Looking for the biaxial strain in the (001) plane that gives ScInGeSe4 (I-4m2) a volume per atom of 23.8 Å³ (within 0.1 Å³). Using PBEsol in GPAW 26.7.0. The available settings are 0, +1, +2 and +3 %. Nothing in between can be run.

Run 1, at 0 %, gives 23.4 Å³.

The result is too low. From physics, stretching a crystal usually gives it more volume. So the search goes to +1 %. It gives 23.8 Å³. This is within the tolerance of the target. The search ends.